**Biaxial strain in the (111) plane as a route to a target mean nearest-neighbour distance in CdS (zinc blende)**

Calculations with PBEsol in Quantum ESPRESSO 7.5 are used to find the biaxial strain in the (111) plane at which CdS (zinc blende) has a mean nearest-neighbour distance of 2.506 Å. A deviation of up to 0.001 Å is accepted. The search is limited to the settings -2.25, -1.5, -0.75 and 0 %, since runs are possible there and nowhere else.

At -0.75 %, the first value is 2.519 Å. The current result is too high, and stretching a crystal usually moves its atoms apart. The search therefore continues with -1.5 %, which gives 2.512 Å. A linear estimate from the last two runs points to about -2.14 %. The closest setting on offer is -2.25 %. It gives 2.506 Å. That meets the target within the tolerance, so the search finishes with three runs.